This problem asks for the strain along [010] under uniaxial stress that brings the minimum direct gap of TaAlO4 (Pbcn) to 3.515 eV, within 0.010 eV. Each run is a PBE calculation in CP2K. Before these calculations, the structures were relaxed with PBEsol. The settings for which runs can be made are limited to -2, -1, 0, +1 and +2 %. Values between or beyond these cannot be calculated.

At 0 %, the first calculation yields 3.460 eV. The result lies below the target, and one run alone does not indicate the direction of change. A second run at -2 % gives 3.575 eV. A linear estimate from the last two results places the target at about -1.0 %. The closest setting available, -1 %, gives 3.517 eV. The target is thus met within the tolerance, and the search concludes after three runs.